### Fermi velocity of GeSn (Fmmm) as a function of shear strain between [010] and [100]

Question: at which shear strain between [010] and [100] does the Fermi velocity of GeSn (Fmmm) reach 8.771 ×10⁵ m/s, within 0.005 ×10⁵ m/s? The answer is obtained from PBE calculations in the unnamed plane-wave code. Calculations are available only at 0, +0.75, +1.5 and +2.25 %.

An initial calculation at 0 % gives 8.813 ×10⁵ m/s.
The value from the first run, taken at the outermost setting, was too high. This left one side of the range open, and +0.75 % was tried next, with the result 8.805 ×10⁵ m/s.
Right direction, insufficient step. Continuing to +2.25 % gives 8.714 ×10⁵ m/s.
The straight line through the previous two results meets the target at roughly +1.31 %, so the next run is at +1.5 %, the closest setting available. It gives 8.769 ×10⁵ m/s.
This meets the target within the tolerance. No further runs were made.